The biaxial strain in the (001) plane at which the in-plane stress of TiWO5 (Pmn2_1) reaches 2.078 GPa, within 0.200 GPa, was determined from PBE calculations performed with the unnamed plane-wave code. Only the settings -1, -0.5, +0.5 and +1 % could be sampled in the calculations.

A value of −2.305 GPa resulted from the initial run at −1 %. The value obtained so far was too low. Since more stretching needs more tensile stress, the search moved to +0.5 %, which gave 1.031 GPa. The target is reached at about +0.97 % according to a straight line through the last two results. At +1 %, the closest available setting, 2.001 GPa was found. This result agrees with the target within the tolerance, so that no further runs were required.